## Pressure as a control on the density of YIn3 (Cu3Au type)

This exercise finds the pressure giving YIn3 (Cu3Au type) a density of 7.731 g/cm³, within 0.040 g/cm³. All runs are r2SCAN calculations in the unnamed code. The choice of settings is limited to 0, 2, 4, 6 and 8 GPa.

Starting at 2 GPa gives 7.538 g/cm³. The value so far is too low. Since pressure raises the density, the next run uses 6 GPa. It gives 7.931 g/cm³.

Fitting a straight line to the last two results puts the target near 4.0 GPa. The run at 4 GPa, the nearest setting, gives 7.742 g/cm³. This falls within the tolerance. The search is complete after three runs.